To find a mean nearest-neighbour distance of 2.56 Å within 0.03 Å among 15 crystals of space group I4/mmm, the candidates are calculated one by one with PBE in GPAW 26.7.0.

The table below lists each candidate together with its mean atomic mass, which is known beforehand.

```
candidate      mean atomic mass (u)
YRh2Si2                        70.2
CaPd2P2                        63.0
BaFe2P2                        62.2
VNi2                           56.1
SrRu2As2                       87.9
ZrGa8                          72.1
LaMn2Ge2                       78.8
CaFe2P2                        42.7
Al2Ni                          37.6
Ti2TaNbAl4Ru8                  80.4
BaPd2P2                        82.4
SrFe2P2                        52.3
AlTl2                         145.2
W                             183.8
CsK3I2Br2                      83.0
```

Earlier results for crystals of space group I4/mmm show that those with a higher mean atomic mass mostly have a larger mean nearest-neighbour distance. This guides the choice of candidates.

The calculation for VNi2, taken first, yields 2.48 Å. To raise the value, the next candidate is CaPd2P2, with a higher mean atomic mass of 63.0 u. Its result is 2.50 Å. Too low a value calls for a higher mean atomic mass, so YRh2Si2 (70.2 u) follows. It gives 2.55 Å. With a value of 2.55 Å, YRh2Si2 meets the target of 2.56 Å. The search took three runs.